**Selection of a crystal with a given formation energy from crystals that contain gallium**

A formation energy of −0.9900 eV/atom, to within 0.0400 eV/atom, is sought among 12 crystals that contain gallium. One candidate at a time is calculated with PET-OMat-S in UPET 0.3.1.

Values of the mean nearest-neighbour distance are available for all candidates from earlier calculations. They are set out in the following table.

| candidate | mean nearest-neighbour distance (Å) |
|---|---|
| Al2GaTlBAs5 (R3m) | 2.400 |
| Sc2AlGaIn2N6 (Cm) | 2.005 |
| Ga2PN (Cm) | 2.085 |
| GaAlN2 (P3m1) | 1.920 |
| Al5GaN6 (R3) | 1.906 |
| Al2GaIn3N6 (P3m1) | 1.995 |
| Ga6SbAs5 (Cm) | 2.503 |
| Al4Ga4Sb5As3 (P3m1) | 2.579 |
| AlGaPN (Pm) | 2.060 |
| GaCuSi (half-Heusler) | 2.508 |
| Ga6InSb4As3 (R3m) | 2.592 |
| Ga4Ni (I4/mmm) | 2.456 |

Earlier results for crystals that contain gallium show that a larger mean nearest-neighbour distance mostly goes with a higher formation energy. This is used to guide the choice of candidates.

Starting with Ga4Ni, the result is −0.1523 eV/atom.

The value exceeds the target. Next, Al5GaN6 is chosen for its smaller mean nearest-neighbour distance (1.906 Å), and −1.3067 eV/atom is obtained.

By a straight line through the last two points, the target lies near a mean nearest-neighbour distance of 2.057 Å. AlGaPN, with 2.060 Å, comes closest and gives −0.4600 eV/atom.

A straight line through the last two results puts the target at a mean nearest-neighbour distance of about 1.964 Å. Of the remaining candidates, Al2GaIn3N6 comes nearest (1.995 Å) and gives −0.4517 eV/atom.

With Al2GaIn3N6, the distance to the target increases, so the mean nearest-neighbour distance cannot be the only relevant quantity. The search is carried on. As the value lies above the target, GaAlN2 is selected, having a smaller mean nearest-neighbour distance of 1.920 Å. It gives −0.9853 eV/atom.

This is the crystal that was sought, and the search ends after five runs.